**The biaxial strain in the (110) plane at which FeCo (CsCl type) reaches a chosen magnetocrystalline anisotropy per volume**

Using LDA in the unnamed code, we calculate the magnetocrystalline anisotropy per volume of FeCo (CsCl type) at several values of the biaxial strain in the (110) plane until it reaches -0.75 MJ/m³, within 0.05 MJ/m³. Calculations are available only at 0, +1.5, +3 and +4.5 %, so the answer has to be chosen from among these settings.

A first calculation at 0 % yields 0.00 MJ/m³.

We started at one end of the available settings, and the value there is too high. Only the settings on the opposite side can help, so the next run uses +1.5 % and yields -0.39 MJ/m³.

A linear estimate based on the last two runs gives about +2.9 %. The nearest possible setting, +3 %, yields -0.74 MJ/m³.

Since this lies within the tolerance of the target value, we stop here, having made three runs in total.

For reference, all of these runs are collected in the following table in the order they were made.

| strain (%) | magnetic anisotropy per volume, positive for an easy axis (MJ/m³) |
|---|---|
| 0 | 0.00 |
| 1.5 | −0.39 |
| 3 | −0.74 |